### Hunting through crystals that contain tantalum for a target bulk modulus

My aim was a crystal with a bulk modulus of 190.9 GPa, within 10.0 GPa, chosen from 12 crystals that contain tantalum. I calculated each candidate's bulk modulus in turn with PBEsol in VASP 6.6.1.

For each candidate, the volume per atom is known from earlier calculations. Here are the values.

```
candidate,volume per atom (Å³)
ZrTa3C4 (Pmmm),11.34
Rb2KTaO8 (I-42m),15.98
TaSi2 (I4/mmm),14.42
ZrTaSi2 (R-3m),17.76
TaW (Cmmm),16.52
TiTa2N3 (I4/mmm),10.15
TaAu3S4 (P-43m),25.17
HfTaWC3 (I4mm),11.05
TaC (P6_3/mmc),12.89
ZrTaB2 (P4/mmm),12.93
TaNiSi (half-Heusler),14.72
Zr4TaC5 (I4/mmm),12.34
```

To pick the next candidate, I leaned on a pattern seen in earlier results for crystals that contain tantalum: where the volume per atom is larger, the bulk modulus is mostly lower.

I began with TaAu3S4 and got 41.5 GPa.

Since the value is too low, I chose ZrTaSi2, with a volume per atom of 17.76 Å³, which is smaller. The result is 143.4 GPa.

By a straight line through the last two points, the target should lie at a volume per atom near 14.31 Å³. I chose TaSi2 (14.42 Å³) and got 193.0 GPa.

This crystal fits the target of 190.9 GPa, and I stopped there after three runs.